Finding the share of Cd replaced by Mg that gives CdTe (wurtzite) the mean nearest-neighbour distance we want

I searched for the share of Cd replaced by Mg at which the mean nearest-neighbour distance of CdTe (wurtzite) is 2.8563 Å, give or take 0.0020 Å, using PBE in GPAW. For the setting itself, the options are limited to 0, 25, 50, 75 and 100 %.

The run at 25 % came first, with 2.8386 Å. Since the value was too low and a single run gives no direction, I tried 0 % next and got 2.8562 Å. This lands close enough to the target of 2.8563 Å, and the search ended after two runs.